For LiCl (rock salt), the pressure is to be found at which the band gap comes to 9.56 eV, with a tolerance of 0.01 eV. The runs are done with G0W0@PBE in ABINIT. The crystal structures had been relaxed with PBEsol before these calculations. The runs are restricted to 0, 2, 4 and 6 GPa.

A starting run at 4 GPa yields 9.54 eV. This is too low, and with one run it is not yet known which way to go. A second run is made at 2 GPa, giving 9.46 eV. Going this way led away from the target, so 6 GPa is calculated instead, with 9.56 eV as the result. This result is accepted, as it falls within the tolerance of the target. The search required three runs.